Matching a specified volume per atom among crystals that contain platinum

This search determines which of 11 crystals that contain platinum reaches a volume per atom of 16.40 Å³ within 0.10 Å³. The volume per atom is obtained with LDA in Quantum ESPRESSO 7.5, for one candidate per run.

Each candidate is listed with its mean atomic mass, which does not need to be calculated.

<table>
<tr><th>candidate</th><th>mean atomic mass (u)</th></tr>
<tr><td>AuPt (CsCl type)</td><td>196.0</td></tr>
<tr><td>Ti4ZnPt (C2/m)</td><td>75.3</td></tr>
<tr><td>Pt3Rh (P4/mmm)</td><td>172.0</td></tr>
<tr><td>NiPt5Si2Ge2 (Cm)</td><td>123.6</td></tr>
<tr><td>Fe2NiPdPt2 (Cm)</td><td>111.2</td></tr>
<tr><td>Al3Pt5 (Cmmm)</td><td>132.0</td></tr>
<tr><td>PtTeSe (P3m1)</td><td>133.9</td></tr>
<tr><td>HfTiPt2O6 (R3)</td><td>71.3</td></tr>
<tr><td>AgPt (WC type)</td><td>151.5</td></tr>
<tr><td>Mn2FePt3 (Cmmm)</td><td>125.2</td></tr>
<tr><td>YPt3 (Cu3Au type)</td><td>168.5</td></tr>
</table>

For crystals that contain platinum, earlier results indicate that mean atomic mass and volume per atom mostly rise together: a higher mean atomic mass goes with a larger volume per atom. This relation is used to select candidates.

The search begins with Fe2NiPdPt2, which gives 12.78 Å³.

Below target. Selecting a higher mean atomic mass: YPt3, mean atomic mass 168.5 u, result 16.38 Å³.

The result agrees with the target of 16.40 Å³ within the tolerance. This crystal is therefore the one sought, found after two runs.